Question: which of these 8 crystals with the zinc-blende structure reaches a maximum zone-centre phonon frequency without LO shift of 124.74 cm⁻¹, within 30.00 cm⁻¹? I answer it by calculating candidates one by one with PBE+D4 in VASP. For each candidate I already know the volume per atom from earlier calculations:

```
candidate  volume per atom (Å³)
HgSe                      29.55
HgTe                      35.08
AlP                       20.24
AlN                       10.41
BN                         5.87
InP                       25.55
BP                        11.40
HgS                       25.99
```

I choose using a trend from earlier results for crystals with the zinc-blende structure: where the volume per atom is larger, the maximum zone-centre phonon frequency without LO shift is mostly lower.

I begin with BP and get a maximum zone-centre phonon frequency without LO shift of 823.20 cm⁻¹. The value is too high, so the next candidate is HgTe, with a larger volume per atom of 35.08 Å³. It yields 108.35 cm⁻¹. This crystal is the answer, and I need no further candidates.